# Search for a target Debye temperature among crystals that contain zirconium

Which of 17 crystals that contain zirconium has a Debye temperature of 414.48 K, within 20.00 K? To answer this, the Debye temperature is calculated for one candidate at a time with PBEsol in Quantum ESPRESSO 7.5. The table below gives the mean atomic mass of each candidate, which is available in advance.

```
candidate,structure,mean atomic mass (u)
Li2ZrN2,P-3m1,27
ZrN,NiAs type,53
ZrRh3,Cu3Au type,100
ZrSiSe,P4/nmm,66
ZrIn2F6,C2/m,48
ScZrCo4Si4,Cmmm,48
ZrCd3,Cu3Au type,107
ZrHfNi4Si4,Cmmm,62
Zr2HfN3,I4/mmm,67
ZrSiGe4N8,R3m,37
ZrSiO,P4/nmm,45
ZrSiC2,P3m1,36
ZrPdSi,Pnma,75
ScZr3Ru4,Im-3m,90
ZrTe,WC type,109
ZrAs,rock salt,83
Zr2HfCN2,I4/mmm,67
```

Guided by earlier results for crystals that contain zirconium, in which a higher mean atomic mass mostly came with a lower Debye temperature, the search picks its candidates accordingly. The search starts with Zr2HfCN2, whose Debye temperature is found to be 642.05 K. This is too high, so a crystal with a higher mean atomic mass comes next: ZrCd3, whose mean atomic mass is 107 u. It gives 249.57 K. A linear estimate puts the target at a mean atomic mass of about 90 u. Of the remaining crystals, ScZr3Ru4 is nearest, at 90 u, and it yields 406.69 K. This crystal is therefore the one sought, and the search ends.